Matching a set effective electron mass within a group of crystals of space group Pmc2_1

There are 9 crystals of space group Pmc2_1 to choose from. We look for one with an effective electron mass of 0.472 mₑ, within 0.010 mₑ. The effective electron mass is calculated with PBEsol in VASP 6.6.1, one candidate at a time.

Previous calculations provide the band gap for all candidates. They are listed in the following table.

```
candidate  band gap (eV)
ZnCdGeO4             1.0
ZnCdSiO4             1.5
HgGeH2O4             0.4
NaHS                 3.0
ZnCdSnO4             0.7
HfTiPb2N4            1.9
MgZn3O4              1.2
ZnAlNO               1.9
MgZnSe2              1.8
```

For crystals of space group Pmc2_1, earlier results link two properties. A larger band gap mostly comes with a larger effective electron mass. We pick candidates with this in mind.

The first candidate is MgZn3O4. Its effective electron mass comes out as 0.208 mₑ.

The last result is too low. We therefore try HfTiPb2N4, whose band gap of 1.9 eV is larger. This gives 0.477 mₑ.

This crystal meets the tolerance. The search ends after two runs.